**Picking out one of the crystals that contain magnesium by its effective electron mass**

We are looking for a crystal among 9 crystals that contain magnesium whose effective electron mass is 0.632 mₑ to within 0.030 mₑ. The effective electron mass is calculated for one candidate after another, using PBEsol in VASP.

For each candidate, the minimum direct gap is known from previous calculations. These values are collected here.

```
candidate          minimum direct gap (eV)
Mg2CdO3 (Immm)                        2.46
Mg6CdO7 (I4/mmm)                      2.94
RbMg2AsSe (I-4m2)                     0.66
MgSiO3 (Cm)                           1.59
Mg4TeSe2S (P3m1)                      1.37
Mg4SnSe3S2 (R-3m)                     1.63
MgHfO3 (P4mm)                         2.29
Mg2FeH6 (Fm-3m)                       1.77
Mg2ZnC3N6 (C2/m)                      3.13
```

Among crystals that contain magnesium, earlier results show that the effective electron mass is mostly larger when the minimum direct gap is larger. This guided which candidate we tried.

We start with RbMg2AsSe. Its effective electron mass is 0.133 mₑ.

This is too low, so we next take a crystal with a larger minimum direct gap: Mg2CdO3, whose minimum direct gap is 2.46 eV. It gives 0.258 mₑ.

That lies below the target, so we move to Mg2ZnC3N6, which has a larger minimum direct gap of 3.13 eV. The calculation gives 0.957 mₑ.

The last two results define a straight line, which meets the target at a minimum direct gap of about 2.82 eV. Of the remaining candidates, Mg6CdO7 with 2.94 eV is nearest to this, and it gives 0.406 mₑ.

In all, four runs were made. Read together with the rule behind the search, their results put the minimum direct gap of the wanted crystal between 2.94 eV and 3.13 eV. No remaining candidate has a minimum direct gap in that range, so the search ends without a result. The closest was Mg6CdO7, at 0.406 mₑ.